Electron affinity of Si (diamond) as a function of thickness of a hydrogen-capped film with (111) faces

At which thickness of a hydrogen-capped film with (111) faces does the electron affinity of Si (diamond) reach 3.832 eV, within 0.009 eV? Calculations with r2SCAN in VASP 6.6.1 answer this. All structures had been relaxed with PBEsol first. That is a different method from the one used here. The available settings are 9.4, 12.6, 15.7 and 18.8 Å, and no others.

We begin at 12.6 Å and get 3.740 eV. This is below the target. With only one run, the direction is unclear. So we also run at 9.4 Å. The result is 3.644 eV.

That step went the wrong way. A run at 18.8 Å, on the other side, gives 3.834 eV. That is close enough. The search took three runs.